Goal: find the biaxial strain in the (0001) plane at which the density of Te (P3_121) equals 6.456 g/cm³ to within 0.010 g/cm³. Method: PBE+D3(BJ) calculations in Quantum ESPRESSO. Runs can be done at 0, +1.2, +2.4 and +3.6 %, and at no other setting.

Starting at +3.6 %, the calculation gives 6.367 g/cm³. The next run uses +1.2 % and gives 6.546 g/cm³. This choice follows from two facts: the value so far is too low, and stretching a crystal usually lowers its density. A straight line through the last two runs reaches the target at about +2.4 %. The nearest available setting is +2.4 %, and it gives 6.455 g/cm³. No further runs are needed, because this value is within the tolerance. In total, the search took three runs.